# Electron affinity among films that contain nitrogen

In this part we want to find which of 9 films that contain nitrogen has an electron affinity of 2.366 eV, within 0.100 eV. The electron affinity is calculated for one candidate at a time with WC in GPAW. We did not relax the structures in this step. They had already been relaxed with r2SCAN. For each candidate, the band gap is known from previous calculations:

| candidate | crystal structure | film | band gap (eV) |
|---|---|---|---|
| Al3AsPN(11-20) | P3m1 | 7.3 Å | 1.3 |
| Ga2PN(11-20) | P3m1 | 5.3 Å | 1.0 |
| GaInAsN(11-20) | P3m1 | 3.8 Å | 1.9 |
| LiSi2N3(110) | Cmc2_1 | 4.6 Å | 3.3 |
| Li4HN(001) | I4_1/a | 9.8 Å | 1.0 |
| Al3InN4(010) | Cm | 8.0 Å | 1.6 |
| Ga2AsN(11-20) | R3m | 5.4 Å | 0.3 |
| AlBN2(11-20) | P3m1 | 10.0 Å | 2.8 |
| Hf2N2O(101) | I4/mmm | 11.2 Å | 2.2 |

To pick candidates, we used a trend from earlier results for films that contain nitrogen. There, a larger band gap mostly comes with a smaller electron affinity.

We started with Al3InN4(010), which gives 3.836 eV. The result is too high. AlBN2(11-20), with a band gap of 2.8 eV, is a candidate with a larger band gap, and it gives 2.339 eV. This crystal fits the target of 2.366 eV, and the search ends after two runs.